The task is to find, among 9 films that contain silicon, a crystal whose ionisation energy is 4.85 eV, within 0.10 eV. Each candidate is calculated in turn with PBE as implemented in GPAW 26.7.0.

The table below lists the mean nearest-neighbour distance of the candidates, as obtained in earlier calculations.

<table>
<tr><th>candidate</th><th>crystal structure</th><th>film</th><th>mean nearest-neighbour distance (Å)</th></tr>
<tr><td>MgSiN2(100)</td><td>Pna2_1</td><td>13.3 Å</td><td>1.8040</td></tr>
<tr><td>SiGeN2O(100)</td><td>P2_1</td><td>19.3 Å</td><td>1.7080</td></tr>
<tr><td>Zn2Si2BiAsP2(11-20)</td><td>–</td><td>8 Å, Bi at the surface</td><td>2.3753</td></tr>
<tr><td>SiSnC2(11-20)</td><td>P3m1</td><td>8.4 Å</td><td>1.9534</td></tr>
<tr><td>SiGeO4(100)</td><td>Cmmm</td><td>6.1 Å</td><td>1.7646</td></tr>
<tr><td>Si5S2O8(001)</td><td>–</td><td>9 Å, S at the surface</td><td>1.6776</td></tr>
<tr><td>SiC2(11-20)</td><td>P3m1</td><td>5.9 Å</td><td>1.6262</td></tr>
<tr><td>CaAl2SiPb(11-20)</td><td>P3m1</td><td>8.7 Å</td><td>2.6684</td></tr>
<tr><td>HfSiO4(010)</td><td>Cmmm</td><td>9.8 Å</td><td>1.8754</td></tr>
</table>

Among films that contain silicon, a larger mean nearest-neighbour distance has mostly gone together with a lower ionisation energy in earlier results, and the choice of candidates is guided by this.

We start with CaAl2SiPb(11-20), which gives 3.71 eV.

With the result below the target, we continue with Zn2Si2BiAsP2(11-20), whose mean nearest-neighbour distance is smaller at 2.3753 Å. It gives 4.13 eV.

A linear estimate from the last two results places the target near a mean nearest-neighbour distance of 1.8728 Å. The closest remaining candidate is HfSiO4(010) (1.8754 Å), which yields 6.77 eV.

The value exceeds the target, so we turn to a larger mean nearest-neighbour distance and calculate SiSnC2(11-20) (1.9534 Å), which yields 4.82 eV.

The search thus ends with this crystal, which meets the target within the tolerance.